At which biaxial strain in the (11-20) plane does the minimum direct gap of GaN (wurtzite) come to 3.374 eV, within 0.020 eV? This was determined from HSE06@PBE calculations in GPAW. Structural relaxation had been carried out beforehand with PBEsol. Within this study, runs can be made at -3.6, -2.4, -1.2 and 0 % and at no other setting.

A first calculation at 0 % results in 3.208 eV. -1.2 % was tried next, because the first run, made at the end of the range of settings, gave a value that was too low and left candidates on one side only. It gave 3.315 eV.

Linear estimation from the last two results places the target near -1.9 %, so we ran -2.4 %, which yields 3.407 eV. Linear interpolation between the results for the adjacent settings -2.4 % and -1.2 % reaches the target of 3.374 eV at about -2.0 %, but no available setting lies there. Both results fall outside the tolerance, and the closer one, 3.407 eV, belongs to -2.4 %.